### Setting the volume per atom of TaZn2 (cubic Laves) by adjustment of strain along [111] under uniaxial stress

Calculations with PBE in SIESTA 5.4.2 are used to find the strain along [111] under uniaxial stress that brings the volume per atom of TaZn2 (cubic Laves) to 14.86 Å³ within 0.01 Å³. Calculations are available only at the following settings: -1, -0.5, 0, +0.5 and +1 %.

The first run, at 0 %, gives 14.79 Å³. The value so far is too low. Since stretching a crystal usually gives it more volume, the next run uses +1 %, which gives 14.86 Å³. The search ends at +1 %, where the value is 14.86 Å³, within the tolerance of the target.